The task is to find the biaxial strain in the (0001) plane at which NaCrS2 (R-3m) has a mean nearest-neighbour distance of 2.5214 Å, within 0.0020 Å. The runs use MACE-MPA-0 in MACE. Runs can be done only at -3, -2, -1 and 0 %.

Starting at −1 %, the result is 2.5364 Å.

Next step: −2 %, chosen because the value is too high and stretching a crystal usually moves its atoms apart. This run gives 2.5266 Å.

From the last two runs, a linear estimate gives about −2.5 %. Of the settings available, −3 % is nearest: 2.5169 Å.

Conclusion: no setting meets the target. −3 % and −2 % are neighbours, and the target of 2.5214 Å falls between their results without either coming within the tolerance. Closest is −3 % at 2.5169 Å, and linear interpolation puts the target near −2.5 %.